# OsAs2 (Pnnm): biaxial strain in the (010) plane required for a given volume per atom

The question was at which biaxial strain in the (010) plane the volume per atom of OsAs2 (Pnnm) would be 17.298 Å³, with a tolerance of 0.020 Å³. It was answered by runs with MACE-MPA-0 in MACE. At no setting other than 0, +0.5, +1 and +1.5 % was a run possible.

A first calculation at 0 % yielded 17.184 Å³. +0.5 % was tried next and gave 17.309 Å³. It had been chosen because the value was too low and because stretching a crystal usually gives it more volume. This met the tolerance, and the search stopped after two runs.